We are looking among 12 crystals with the wurtzite structure for one with a minimum optical phonon frequency of 135.3 cm⁻¹, to within 3.0 cm⁻¹. Each candidate is calculated separately with LDA in GPAW 26.7.0.

The table below lists the mean nearest-neighbour distance of each candidate, taken from earlier calculations.

| candidate | mean nearest-neighbour distance (Å) |
|---|---|
| AuI | 2.74 |
| GaAs | 2.44 |
| GaN | 1.95 |
| ZnTe | 2.59 |
| InSb | 2.78 |
| ZnS | 2.29 |
| CdTe | 2.77 |
| HgTe | 2.78 |
| InN | 2.13 |
| GaSb | 2.61 |
| SiGe | 2.38 |
| CdS | 2.49 |

Among crystals with the wurtzite structure, a larger mean nearest-neighbour distance mostly goes with a lower minimum optical phonon frequency, according to earlier results. This tells us where to look first.

We start with InN, which gives 85.4 cm⁻¹.

To bring the value up we choose a smaller mean nearest-neighbour distance: GaN has 1.95 Å and gives 136.2 cm⁻¹.

This is within the tolerance, so the search ends with this crystal after two runs.